## Finding a crystal with a chosen formation energy among crystals of three elements

Which of these 11 crystals of three elements has a formation energy of −0.5867 eV/atom, within 0.0900 eV/atom? We calculate the formation energy for one candidate at a time, using r2SCAN in the unnamed code.

For every candidate, the mean atomic mass is known in advance:

```
candidate  structure  mean atomic mass (u)
BaSO3         P2_1/m                  43.5
Sc2GaN3       Cmc2_1                  33.6
Sc3In2N5      I4/mmm                  43.5
Cu2AuSn         Amm2                 110.7
Ga2PN         Pmn2_1                  46.1
W2SiGe          Cmmm                 117.1
SrRuO3        I4/mcm                  47.3
TaVN2            P-6                  65.0
Zr2RuC      P6_3/mmc                  73.9
Cd6TeS5           C2                  80.2
Ta2Si3Ge        F222                  86.5
```

To choose well, we use what earlier results show for crystals of three elements, namely that a higher mean atomic mass mostly comes with a higher formation energy. For BaSO3, the first one we try, the formation energy is −2.3723 eV/atom. Too low. So we look for a higher mean atomic mass and choose Ta2Si3Ge, at 86.5 u. Its result is 0.2973 eV/atom. A straight line through the last two results puts the target at a mean atomic mass of about 72.3 u. Of the crystals left, Zr2RuC comes nearest, with 73.9 u, and it gives −0.5882 eV/atom. This crystal meets the target of −0.5867 eV/atom, so no more candidates need to be checked. In total the search took three runs.